## Finding the biaxial strain in the (10-10) plane at which Y2ScAlN4 (R-3m) reaches a chosen density

Our question concerns Y2ScAlN4 (R-3m): what biaxial strain in the (10-10) plane brings its density to 5.35 g/cm³, give or take 0.01 g/cm³? To find out, we run LDA calculations in CP2K. The calculations in this exercise can only be run at the following settings: 0, +0.5, +1 and +1.5 %.

We begin with a run at 0 %, which gives 5.42 g/cm³.

Our current result is too high, and we know that stretching a crystal usually lowers its density. This tells us which side of the range to search, and the next run, with +1 %, gives 5.35 g/cm³.

This result is within the tolerance, which completes the search.